Finding the volume per atom that gives GaN (zinc blende) a chosen band gap

At which volume per atom does the band gap of GaN (zinc blende) come to 2.49 eV, within 0.01 eV? This is answered with HSE06 in the unnamed code. Values can be obtained at 11.186, 11.375, 11.377, 11.444, 11.539, 11.763, 11.892, 12.245 and 12.246 Å³, but not in between.

The first run, at 12.245 Å³, gives 2.52 eV. This lies above the target. To find the direction, a second run is made at 11.539 Å³. The result is 2.93 eV. A straight line through the last two runs reaches the target at about 12.297 Å³. The nearest setting available is 12.246 Å³. It gives 2.49 eV. With this, the target is reached. Three runs were needed in total.